Picking one of the films with (11-20) faces by its surface energy

We have 10 films with (11-20) faces. We want one with a surface energy of 2.258 J/m², give or take 0.070 J/m². Each candidate is calculated separately with SevenNet-l3i5+D3(BJ) in SevenNet. Earlier calculations give the mean nearest-neighbour distance of each candidate. The table below lists these values.

```
candidate,crystal structure,film,mean nearest-neighbour distance (Å)
WN2(11-20),P-6m2,5.8 Å,1.5779
Sr2NF(11-20),R-3m,3.8 Å,2.3616
CdS(11-20),wurtzite,4.2 Å,2.4731
Zn4Se3S(11-20),R3m,9.8 Å,2.3771
Li2TaNbO6(11-20),R-3,10.3 Å,1.9056
GdY2N3(11-20),P-3m1,3.4 Å,2.1733
MgCdSeS(11-20),R3m,6.3 Å,2.4487
LuScNi2Sb2(11-20),R3m,8.6 Å,2.6153
CsGeCl3(11-20),R3m,7.7 Å,2.6034
InGaZnO4(11-20),R3m,6.6 Å,1.9531
```

Earlier results for films with (11-20) faces show a trend. Those with a larger mean nearest-neighbour distance mostly have a lower surface energy. We use this to guide our choice.

The search starts at InGaZnO4(11-20). There the surface energy is 1.225 J/m². This result is too low. So we pick a crystal with a smaller mean nearest-neighbour distance. We choose WN2(11-20), whose mean nearest-neighbour distance is 1.5779 Å. It gives 2.880 J/m². The target is lower than this. We move to a crystal with a larger mean nearest-neighbour distance. That is Li2TaNbO6(11-20), at 1.9056 Å. The result is 1.255 J/m². After three runs, the search has not found the crystal it was looking for. The search rule and the results so far both point to a mean nearest-neighbour distance between 1.5779 Å and 1.9056 Å. We checked the remaining candidates against this range. None of them falls inside it. For comparison, the closest result was 2.880 J/m², for WN2(11-20).